Which of 8 crystals that contain sulfur has a minimum direct gap of 2.86 eV, within 0.05 eV? The minimum direct gap is calculated for one candidate at a time with PBE0@PBE in GPAW 26.7.0. The structures used here come from an earlier relaxation with r2SCAN+D3(BJ).

The following table gives the known mean atomic mass of each candidate.

```
candidate,mean atomic mass (u)
WMoSe3S (Pm),91
Hf2SeS3 (Cm),89
Sb4Se3S3 (Pmn2_1),82
Al4Se3S (P3m1),47
Na2S (rutile),26
Sn4SeS7 (P3m1),65
BiSI (Pnma),123
Sn3Se5S (P31m),87
```

Among crystals that contain sulfur, a higher mean atomic mass has in earlier results mostly gone together with a smaller minimum direct gap. The search draws on this tendency.

A first calculation for Sb4Se3S3 gives a minimum direct gap of 2.29 eV. The value lies below the target. A lower mean atomic mass is called for, and Al4Se3S, at 47 u, gives 3.75 eV. Through the two latest results we draw a straight line, which meets the target near a mean atomic mass of 68 u. We take Sn4SeS7, with 65 u, and obtain 2.61 eV. The search ends without a match. On the results so far and the rule that guided the search, the wanted crystal should have a mean atomic mass between 47 u and 65 u. None of the untried candidates lies in that range. The closest result was that of Sn4SeS7, at 2.61 eV.